The question is which pressure gives ZnCdSe2 (P3m1) a maximum zone-centre phonon frequency without LO shift of 208 cm⁻¹, allowing 2 cm⁻¹. It is settled by PET-MAD-S 1.6 calculations in UPET. Of all possible settings, only 0, 2, 4 and 6 GPa are covered by calculations.

Starting at 2 GPa yields 220 cm⁻¹. Since one run cannot show the direction, a second is made at 4 GPa after this high value. It returns 231 cm⁻¹. Drawing a straight line through the two latest results puts the target near -0.2 GPa. At 0 GPa, the nearest setting, the result is 208 cm⁻¹. That result meets the target of 208 cm⁻¹ within the tolerance, so no further runs are needed.